The question is at what biaxial strain in the (001) plane the mean nearest-neighbour distance of Si3Ge (Pmn2_1) equals 2.3467 Å, give or take 0.0010 Å. Each run is a PBEsol calculation in VASP. The available settings are -1.5, -0.75, 0, +0.75 and +1.5 %, and no others.

Run one is at 0 % and yields 2.3611 Å.

The value so far is too high. Since stretching a crystal usually moves its atoms apart, the next setting to try is -0.75 %. It gives 2.3542 Å.

A straight line through the last two runs reaches the target at about -1.57 %. The nearest available setting is -1.5 %, which gives 2.3473 Å.

This meets the target, and we stop.

The table below lists every run so far, earliest first.

```
strain (%)  mean nearest-neighbour distance (Å)
0                                        2.3611
-0.75                                    2.3542
-1.5                                     2.3473
```